**Dependence of the lattice parameter a of Na2LiAg2F5 (Imm2) on pressure**

The question is at which pressure the lattice parameter a of Na2LiAg2F5 (Imm2) comes to 3.234 Å to within 0.010 Å. It is answered by calculations with PBE in VASP. Only the settings 0, 3, 6, 9 and 12 GPa are available for the calculations.

The first run is made at 6 GPa and gives 3.085 Å. At this stage the result is too low, and pressure usually shortens the lattice parameters. Setting 3 GPa is therefore run next. It gives 3.149 Å.

On a linear estimate the target lies at about −1.0 GPa. Of the settings available, 0 GPa is nearest. It gives 3.231 Å. With 3.231 Å, the run at 0 GPa satisfies the target, so the search stops here after three runs.